Setting the minimum optical phonon frequency of HfIr3 (Cu3Au type) through the biaxial strain in the (001) plane

The task was to find, by calculation with PBEsol in VASP 6.6.1, the biaxial strain in the (001) plane at which HfIr3 (Cu3Au type) has a minimum optical phonon frequency of 130.33 cm⁻¹ within 0.80 cm⁻¹. I should say that runs are possible at -1.2, 0, +1.2 and +2.4 % and at nothing in between.

I started at -1.2 %, which gave 137.62 cm⁻¹. Next comes +1.2 %, with a result of 130.14 cm⁻¹. The reason for this choice is that the first run, at an end of the available settings, gave a value that was too high, which leaves only one side open. That meets the target within the tolerance, so there was no need to go further. In all, the search used two runs. An interpolation between the runs suggests that exactly 130.33 cm⁻¹ would be reached near +1.14 %.